### Finding the share of Ti replaced by Nb that gives TiC (rock salt) a target volume per atom

At which share of Ti replaced by Nb does the volume per atom of TiC (rock salt) come to 10.024 Å³, within 0.060 Å³? Calculations with PET-OMAD-S in UPET 0.3.1 answer the question. The data set contains runs at 0, 25, 50, 75 and 100 % only.

The first run, at 75 %, gives 10.763 Å³.

Since the value is too high and one run gives no direction, the next run goes to 25 %. It returns 10.188 Å³.

Drawing a straight line through the last two results, we expect the target at about 11 %. The run at 0 %, the nearest option, yields 9.891 Å³.

The search ends without a match. The target of 10.024 Å³ lies between the results for the neighbouring settings 0 % and 25 %, yet both miss the tolerance. Of the two, 0 % comes closest with 9.891 Å³. Linear interpolation puts the target at roughly 11 %.